A target ionisation energy among films that contain fluorine

Let's search 10 films that contain fluorine for one whose ionisation energy comes to 3.65 eV, within 0.10 eV, calculating one candidate at a time with PBE in VASP. Here is the band gap for every candidate, taken from earlier calculations:

\begin{tabular}{lrrr}
\hline
candidate & crystal structure & film & band gap (eV) \\
\hline
RbF(001) & rock salt & 14.4 Å & 4.9 \\
K2SiF6(110) & Fm-3m & 11.7 Å & 6.7 \\
BaSrCl2F2(110) & Imma & 6.5 Å & 5.0 \\
BaCdSbF(100) & P4/nmm & 4.6 Å & 0.7 \\
CsRbGeF6(110) & F-43m & 6.4 Å & 6.0 \\
CaF2(010) & – & 8 Å, F at the surface & 5.7 \\
SnF2(001) & P4\_12\_12 & 19.3 Å & 3.3 \\
CsSbF6(11-20) & R-3 & 4.1 Å & 5.3 \\
Al4As3F3(010) & Cm & 7.9 Å & 1.9 \\
Cs2GaAgF6(110) & Fm-3m & 12.7 Å & 2.7 \\
\hline
\end{tabular}

Earlier results for films that contain fluorine show that those with a larger band gap mostly have a higher ionisation energy, so we use that to choose.

Starting with Cs2GaAgF6(110), we get an ionisation energy of 6.40 eV. The value is too high. A crystal with a smaller band gap is taken next, BaCdSbF(100) (0.7 eV), and gives 3.69 eV. So this is the crystal we were looking for.